The strain along [001] under uniaxial stress required for a chosen density in RuAsP (Pmn2_1)

We wish to determine the strain along [001] under uniaxial stress for which RuAsP (Pmn2_1) has a density of 7.273 g/cm³, allowing a tolerance of 0.007 g/cm³. Each trial is a calculation with PBE, carried out in GPAW. Only the settings -2.25, -1.5, -0.75 and 0 % may be used for runs. Intermediate values are not accessible.

Starting at -1.5 %, we obtain 7.257 g/cm³.

We know from physics that stretching a crystal usually lowers its density. With the present value too low, the appropriate next setting is -2.25 %, and the calculation there gives 7.292 g/cm³.

The settings -2.25 % and -1.5 % are neighbours, and their results bracket the target of 7.273 g/cm³. Neither result, however, lies within the tolerance. The closer of the two is -1.5 %, with 7.257 g/cm³. A straight line between the two results reaches the target at about -1.84 %.